# Finding a crystal with a target change in volume per atom among point defects in crystals that contain aluminium

The task is to find, among 10 point defects in crystals that contain aluminium, a crystal with a change in volume per atom of 2.98 % within 0.20 %. We calculate one candidate after another with rSCAN, using GPAW. The following table shows the distance to the site's neighbours of the candidates, which earlier calculations provide.

| candidate | crystal structure | defect | mean distance to neighbours (Å) |
|---|---|---|---|
| AlInAs2 | R3m | 12.5% Sn | 2.670 |
| Al2SbAs | P3m1 | 16.7% Zn | 2.502 |
| Al3AsP2 | P3m1 | Ge-doped, cell of 24 atoms | 2.417 |
| YAlAsP | Pmm2 | 25% Si | 2.375 |
| AlGa5P2N4 | Cm | 25% C | 2.038 |
| AlGa2As3 | Pm | Te-doped, cell of 24 atoms | 2.693 |
| HfAl2 | cubic Laves | 25% Au | 2.622 |
| YScAlN3 | P3m1 | 16.7% Se | 2.749 |
| AlSb | I-4m2 | 25% Sn, −1.5% biaxial strain in the (001) plane | 2.877 |
| AlIn5N6 | P-4m2 | 16.7% C | 2.133 |

Earlier results show a trend for point defects in crystals that contain aluminium. When their distance to the site's neighbours is larger, their change in volume per atom is mostly larger as well, so I let this guide the choice.

Our first calculation treats AlGa5P2N4 with 25% C and gives a change in volume per atom of 0.81 %. To raise the result, we look for a crystal with a larger distance to the site's neighbours. AlIn5N6 with 16.7% C, at 2.133 Å, gives 2.18 %. With the result below the target, we turn to a larger distance to the site's neighbours. The candidate YAlAsP with 25% Si has a distance to the site's neighbours of 2.375 Å and gives −1.47 %. The result for YAlAsP with 25% Si moves away from the target, against the rule of thumb, so the distance to the site's neighbours is not all that counts. We continue the search. Because the result is too low, we move to a larger distance to the site's neighbours and choose Te-doped AlGa2As3 (2.693 Å). Its result is 3.36 %. A straight line through the last two results places the target at a distance to the site's neighbours of about 2.668 Å. Of the remaining candidates, AlInAs2 with 12.5% Sn comes closest (2.670 Å), and it gives 2.99 %. The search stops here, after five runs, because this crystal meets the target closely enough.